Using GPAW 26.7.0 with PBE+D3(BJ), we search for the pressure at which the minimum direct gap of MoSeS (P-6m2) equals 0.942 eV within 0.006 eV. Calculations are possible at 0, 1, 2 and 3 GPa, but not at any setting in between.

At 0 GPa, the first calculation gives 0.859 eV. At the extreme setting the value is too low. With no setting further out to try, the search has to continue on the opposite side, and 2 GPa is the next candidate. Its result is 0.940 eV. The target of 0.942 eV is met within the tolerance, and the search ends here.